For NbVO4 (Cmmm), the biaxial strain in the (010) plane that gives a maximum atomic spin moment of 1.446 μB, within 0.006 μB, is sought with PBEsol calculations in VASP. Runs can be made at -1, 0, +1 and +2 % and at no other settings.

The search starts at 0 % and gets 1.485 μB.
Too high so far. With a single run the direction is unknown, so +2 % is tried next: 1.557 μB.
A linear estimate from the last two runs puts the target near -1.1 %. The closest setting, -1 %, yields 1.446 μB.
That meets the target of 1.446 μB within tolerance. The search stops here, after three runs.